## Finding the share of Mg replaced by Cd at which CaMg2Sb2 (P-3m1) reaches a chosen longitudinal speed of sound

For CaMg2Sb2 (P-3m1), the question is what share of Mg replaced by Cd gives a longitudinal speed of sound of 4.31 km/s, within 0.05 km/s. Runs at different settings were calculated in UPET 0.3.1 with PET-OMAD-S. Only a fixed set of settings is available for the runs, namely 0, 25, 50, 75 and 100 %.

A first run is made at 75 %, and it gives 3.60 km/s. The value is below the target. Since a single run does not show the direction, a second run at 100 % is needed, and it gives 3.35 km/s. Following a straight line through the last two points, the target should be reached at about 4 %. At 0 %, the closest setting available, the result is 4.34 km/s. This value is within the tolerance, so 0 % is the answer, with 4.34 km/s. In total, three runs were needed.